The question is which biaxial strain in the (0001) plane brings the in-plane stress of AlCuTe2 (P3m1) to -0.562 GPa, within 0.100 GPa. Calculations with LDA in CP2K answer it. The set of possible settings is limited to -1, -0.5, +0.5 and +1 %.

At -1 %, the first result is -1.244 GPa. So far the result is too low. Since more stretching needs more tensile stress, the next setting is +0.5 %. It gave 0.554 GPa.

The linear estimate from the last two runs is about -0.43 %. The closest setting on offer is -0.5 %. The result is -0.621 GPa. The result lies within the tolerance. No further runs are needed.